Finding the pressure that gives PbBiSbTe4 (I-4m2) a chosen density

Our task is to find the pressure for which the density of PbBiSbTe4 (I-4m2) comes to 7.150 g/cm³, allowing a deviation of 0.030 g/cm³. The calculations are done with PET-OMat-S in UPET 0.3.1. The calculations can only be run at the following settings: 0, 1, 2, 3 and 4 GPa.

To start, we try 0 GPa, which gives 6.817 g/cm³. The result so far is too low. Since pressure raises the density, the next setting should lie on the side that corrects this, so we ran 2 GPa, which gave 7.154 g/cm³.

That is close enough to the target of 7.150 g/cm³, and no further runs were needed. In total the search took two runs. Interpolated between the runs we have, a value of exactly 7.150 g/cm³ lies at about 1.98 GPa.